We look among 8 crystals of space group P1 that contain tungsten for a transverse speed of sound of 2.114 km/s, within 0.040 km/s. The transverse speed of sound is computed for a single candidate at a time, using PET-OMat-S in UPET.

Earlier calculations supply one number per candidate: its volume per atom. The table gives these numbers.

```
candidate     volume per atom (Å³)
WMo3O12                      14.00
TaNb2W3                      17.12
Zn5CdW2N8                    13.09
Zr3WO8                       11.96
Li2CuWMoO8                   11.20
Nb2PtIrW2Mo2                 16.31
CrW4MoN6                     10.04
ZnCd5W2N8                    15.25
```

The choice follows a trend seen in earlier results for crystals of space group P1 that contain tungsten. In these crystals, the transverse speed of sound mostly falls as the volume per atom rises. A larger volume per atom usually means a lower transverse speed of sound.

The search begins with Li2CuWMoO8. The calculation gives 2.860 km/s.

The result is above the target. We turn to a crystal with a larger volume per atom: ZnCd5W2N8, at 15.25 Å³. Its result is 2.283 km/s.

A linear estimate puts the ideal volume per atom at about 16.44 Å³. Among those left, Nb2PtIrW2Mo2 is nearest with 16.31 Å³. It gives 2.568 km/s.

This goes the wrong way. Nb2PtIrW2Mo2 did not follow the trend, which shows that the volume per atom alone does not decide. We continue. To bring the value down, we need a larger volume per atom. TaNb2W3 has 17.12 Å³ and gives 2.122 km/s.

So the search has found its crystal. It took four runs.